The pressure at which Ti2GePbO6 (P4/mmm) reaches the wanted density

For Ti2GePbO6 (P4/mmm), we want a density of 6.978 g/cm³ (within 0.030 g/cm³) and ask which pressure gives it. Calculations with PET-OMAD-S in UPET were used to find out. The runs were limited to 0, 5, 10 and 20 GPa, so no other settings were available to us.

The run at 0 GPa comes out at 6.703 g/cm³. So far the value is too low. We know that pressure raises the density, so the next step was 10 GPa, which gave 7.044 g/cm³.

The runs at 0 GPa and 10 GPa enclose the target. At 5 GPa, between them, the result is 6.880 g/cm³. The target of 6.978 g/cm³ lies between the results for 5 GPa and 10 GPa, which are neighbouring settings, but neither result is within the tolerance. The closest one is 10 GPa with 7.044 g/cm³. A straight line between the two results would reach the target at about 8.0 GPa.

Here are all of the runs from this section, listed in the order they were carried out.

```json
[
  {"pressure (GPa)": 0, "density (g/cm³)": 6.703},
  {"pressure (GPa)": 10, "density (g/cm³)": 7.044},
  {"pressure (GPa)": 5, "density (g/cm³)": 6.880}
]
```